# Identifying a crystal with a set volume per atom among crystals that contain bismuth

Using VASP 6.6.1 with PBE, volume per atom is calculated candidate by candidate to find which of 8 crystals that contain bismuth reaches 24.00 Å³ within 0.80 Å³. Each candidate's mean atomic mass, available beforehand, is tabulated below.

| candidate | mean atomic mass (u) |
|---|---|
| Sr3Bi (Fm-3m) | 118 |
| ScBiTe3S (P4/mmm) | 111 |
| Pb3Bi2 (Pm-3m) | 208 |
| Ti4Bi2Te (P-4m2) | 105 |
| BiS (P4mm) | 121 |
| Bi3F2 (P-3m1) | 133 |
| BeBi2Se6 (P-3m1) | 100 |
| IrBi3 (Cu3Au type) | 205 |

The choice of candidates relies on a trend from earlier results for crystals that contain bismuth: a higher mean atomic mass mostly goes with a larger volume per atom.

The first candidate, Sr3Bi, gives a volume per atom of 42.00 Å³.

Next is BeBi2Se6, whose mean atomic mass of 100 u is lower. Its result is 23.30 Å³.

Since this agrees with the target of 24.00 Å³, the search ends with this crystal.